The task is to find, among 17 crystals that contain antimony, a crystal with a Debye temperature of 346 K to within 8 K. Each candidate is calculated in turn with PET-OMAD-S in UPET.

The candidates and their known mean atomic mass are listed below.

| candidate | mean atomic mass (u) |
|---|---|
| Al3GaSb4 (I-42m) | 79.71 |
| LiLaCdSbAs (Pmmm) | 90.99 |
| Ga2In2SbP3 (Amm2) | 72.97 |
| Bi3SbTe3Se3 (Cm) | 136.84 |
| Ti3Sb (Pm-3n) | 66.34 |
| Al4SbAs3 (I-42m) | 56.81 |
| Ga3In3Sb2AsP3 (Cm) | 80.42 |
| In6Sb3As2P (P31m) | 102.92 |
| AlGa2Sb3 (I-4m2) | 88.62 |
| Al4SbAsN2 (P-42m) | 41.58 |
| Li9BiSb2 (Immm) | 42.91 |
| In3SbS3 (R3c) | 80.34 |
| K2AuSb (Cmcm) | 99.23 |
| Ga3In4BSb8 (P3m1) | 103.33 |
| GaB2SbAs2 (I-4m2) | 60.49 |
| In4SbAs3 (P-43m) | 100.73 |
| Al4Sb3P (P-43m) | 63.02 |

Previous results for crystals that contain antimony suggest that their Debye temperature mostly falls as the mean atomic mass rises, being lower where the mean atomic mass is higher. This relation guided which candidates were tried. The first candidate is AlGa2Sb3, whose Debye temperature comes out as 249 K. Since the result lies below the target, we turn to a crystal with a lower mean atomic mass, namely Al4SbAs3 (56.81 u), which yields 342 K. Since this result lies within the tolerance, the crystal is the one sought, and no further candidates were needed.